The search described below seeks the biaxial strain in the (0001) plane at which SiC (P3m1) has a volume per atom of 10.554 Å³, within 0.040 Å³, with every run done with PET-MAD-S 1.6 in UPET 0.3.1. Runs are available at -2.4, -1.2, 0, +1.2 and +2.4 % and at no other settings, which means the setting in question can only be one of these.

A first calculation at -2.4 % yields 9.917 Å³. It is known that stretching a crystal usually gives it more volume. With the current value too low, this pointed the search toward 0 %, and the run there gave 10.354 Å³. From a straight line through the last two runs, the target should be reached at about +1.1 %. The next run is therefore made at +1.2 %, the nearest setting available, and gives 10.578 Å³. That is close enough to 10.554 Å³ to fall within the tolerance, and no further runs were needed.

Each run mentioned above appears in the table that follows, listed in the sequence in which it was made.

```
strain (%)  volume per atom (Å³)
-2.4                       9.917
0                         10.354
1.2                       10.578
```